The target is a minimum direct gap of 1.971 eV for GeSnO2 (P4/nmm), within 0.008 eV. The setting to vary is the biaxial strain in the (001) plane. Each run uses rev-vdW-DF2 in VASP. Runs are possible only at -1.5, -0.75, 0, +0.75 and +1.5 %.

The calculation at +0.75 % comes first. It gives 1.933 eV. The value is below the target. The direction is not yet known. A second run at 0 % gives 1.970 eV. The value lies within the tolerance, so we stop.